**CuSe2 (Pnnm): thickness of a film with (010) faces required for a target work function**

The question is at which thickness of a film with (010) faces the work function of CuSe2 (Pnnm) reaches 5.100 eV, within 0.007 eV. Calculations with PBEsol in GPAW 26.7.0 answer it. Calculations are available only at 6.1, 9.2, 12.2 and 15.3 Å.

A first calculation at 15.3 Å gives 5.046 eV. The value from the first run, made at an extreme setting, lies below the target. With the search thus confined to one side, 12.2 Å follows and gives 5.096 eV. The search ends at 12.2 Å, whose value of 5.096 eV meets the target, after two runs.